**Solution sheet: Young's modulus of crystals of space group P4/mmm**

The candidates are 8 crystals of space group P4/mmm. The goal is a Young's modulus of 72.14 GPa, within 5.00 GPa. We calculate the Young's modulus of one candidate after another, with PET-OMAD-S in UPET 0.3.1. The table below gives the mean nearest-neighbour distance for each candidate. The values come from earlier calculations.

```
candidate  mean nearest-neighbour distance (Å)
SrLa                                      3.74
Y6SiPbC2                                  2.59
Sr2ScNbO6                                 2.13
Rb3I2Br                                   3.67
HfTi                                      2.96
Hg2Ir                                     2.74
Y2SeS                                     2.79
Al3NiCu2                                  2.52
```

Earlier results for crystals of space group P4/mmm help here. In these, the Young's modulus is mostly lower when the mean nearest-neighbour distance is larger.

The first candidate is Rb3I2Br. Its Young's modulus comes out as 19.96 GPa. The value is too low. A smaller mean nearest-neighbour distance should help, so we try HfTi (2.96 Å). It gives 74.38 GPa. This is the crystal we were looking for.